We sought the crystal among 10 crystals of two elements whose effective electron mass is 0.53 mₑ, within 0.01 mₑ. The effective electron mass was calculated for one candidate at a time with PW91 in SIESTA 5.4.2.

Previous calculations give the minimum direct gap of all candidates. They are summarised in the table that follows.

```
candidate     structure  minimum direct gap (eV)
NaCl          CsCl type                     4.59
MgO            wurtzite                     3.15
MgO           rock salt                     4.28
MgCl2            rutile                     4.34
NaBr          CsCl type                     3.58
NaI           CsCl type                     2.76
NaF           CsCl type                     6.10
NaI           rock salt                     3.79
Na2Se      antifluorite                     2.10
K2Se       antifluorite                     2.39
```

The search is guided by a trend seen in earlier results for crystals of two elements. In these, a larger minimum direct gap is mostly accompanied by a larger effective electron mass. NaBr was calculated first and gave an effective electron mass of 0.29 mₑ. The last result fell short of the target. We therefore moved to a larger minimum direct gap and calculated NaF (6.10 eV), obtaining 0.54 mₑ. It is therefore the crystal that was looked for. The search required two runs.